### Finding the pressure that gives Ba2TeO (P3m1) a target band gap

The question is at which pressure the band gap of Ba2TeO (P3m1) reaches 0.871 eV, within 0.020 eV. I approached it with WC calculations in FLEUR. Structural relaxation was carried out separately, with PBE, prior to these calculations. Calculations can only be run at the following settings: 0, 1.5, 3 and 4.5 GPa.

At 0 GPa, the calculation gives 1.253 eV.

With the first run at the end of the available range giving a value that is too high, all remaining settings lie on one side of it. Of these, 1.5 GPa is tried next and gives 1.110 eV.

Linearly, the target would be reached at about 4.0 GPa. The nearest setting available is 4.5 GPa, and it yields 0.876 eV.

This agrees with 0.871 eV within the tolerance, so no further runs are needed.

For reference, the table below lists all runs described above, in the order in which they were made.

| pressure (GPa) | band gap (eV) |
|---|---|
| 0 | 1.253 |
| 1.5 | 1.110 |
| 4.5 | 0.876 |